Share of Se replaced by S as a means of setting the volume per atom of ZnSe (zinc blende)

We determine the share of Se replaced by S at which the volume per atom of ZnSe (zinc blende) reaches 22.75 Å³ to within 0.20 Å³, using Stillinger-Weber calculations performed with LAMMPS 22 Jul 2025. The set of settings at which runs were possible comprises 0, 33.3, 66.7 and 100 % and no others.

The first run, at 100 %, gives 19.75 Å³. A result that is too low at the outermost setting leaves only one direction open. The subsequent run therefore used 33.3 %, for which the value was 21.88 Å³. The straight line through the preceding two runs meets the target at roughly 6 %. At the nearest available setting, 0 %, the result is 22.78 Å³. The value thus meets the target of 22.75 Å³ within the stated tolerance, and the search ends here after three runs.